Finding the biaxial strain in the (0001) plane at which CoNiSe2 (P-3m1) reaches a target density

The task is to tune the biaxial strain in the (0001) plane for CoNiSe2 (P-3m1) until its density is 7.796 g/cm³, give or take 0.010 g/cm³. Each run is a PBEsol calculation in VASP 6.6.1. Only -1, 0, +1 and +2 % can be used as settings.

First run: −1 %. Result: 8.039 g/cm³. We try 0 % next, because the value is too high and stretching a crystal usually lowers its density. The run gives 7.962 g/cm³. From the last two runs, a linear estimate gives about +2.2 %. The closest setting we can use is +2 %. This gives 7.790 g/cm³. Close enough. The search stops after three runs.